I looked for a crystal among 9 crystals that contain gallium whose effective electron mass is 0.101 mₑ, allowing 0.010 mₑ either way, using WC in GPAW on one candidate at a time. I used structures relaxed with PBE as input for these calculations.

From earlier calculations I already have the minimum direct gap for every candidate, listed below.

```
candidate,structure,minimum direct gap (eV)
K3GaP2,C2/c,1.410
AlGaInP3,P3m1,0.922
Ga8SbP7,Cm,0.375
AlGaCu2O4,P-3m1,1.901
AlGaBP3,C222_1,1.336
YGa2InN4,Cm,0.762
AlGaBSb3,C222_1,0.459
Ga4InP5,Imm2,1.118
AlGa3O6,Cm,2.410
```

The choice is guided by earlier results for crystals that contain gallium, where a larger minimum direct gap has mostly come with a larger effective electron mass. The first run, on AlGaCu2O4, gives 0.518 mₑ. Too high, so I move to a smaller minimum direct gap and pick Ga8SbP7 (0.375 eV). The result is 0.084 mₑ. Drawing a straight line through the two most recent results, the target corresponds to a minimum direct gap of roughly 0.435 eV. Of the candidates left, AlGaBSb3 (0.459 eV) is nearest, and its result is 0.065 mₑ. AlGaBSb3 did not behave as the rule of thumb predicts and moved the value away from the target. I conclude that the minimum direct gap is not everything and continue. To bring the value up I go to a larger minimum direct gap: YGa2InN4 at 0.762 eV gives 0.098 mₑ. This is the crystal I was looking for.